A shear modulus of 44.3 GPa, to within 1.0 GPa, is sought among 11 crystals of two elements. Each candidate in turn is calculated with CHGNet 0.3.0 in the chgnet package.

For each candidate, the volume per atom is already known from previous calculations and is tabulated below.

```
candidate,volume per atom (Å³)
AlRh (CsCl type),13.6
Au3Pt (Cu3Au type),17.4
ZrZn (CsCl type),18.6
TmMg3 (Cu3Au type),24.8
MgAg3 (Cu3Au type),18.1
CrN (rock salt),9.0
MgF2 (Pbcn),11.2
LaAl2 (cubic Laves),22.5
ZnSe (wurtzite),23.7
Na3As (P6_3/mmc),25.6
ZrV (CsCl type),18.4
```

Among crystals of two elements, a larger volume per atom has mostly gone with a lower shear modulus in earlier results, and the choice of candidates is guided by this. The search starts with ZnSe, which gives 17.4 GPa. Since the result falls short of the target, MgF2 is chosen next for its smaller volume per atom of 11.2 Å³. Its value is 39.4 GPa. The result is below the target, which points to a crystal with a smaller volume per atom. CrN, whose volume per atom is 9.0 Å³, gives 44.7 GPa. This is the crystal sought, as its value is close enough to 44.3 GPa.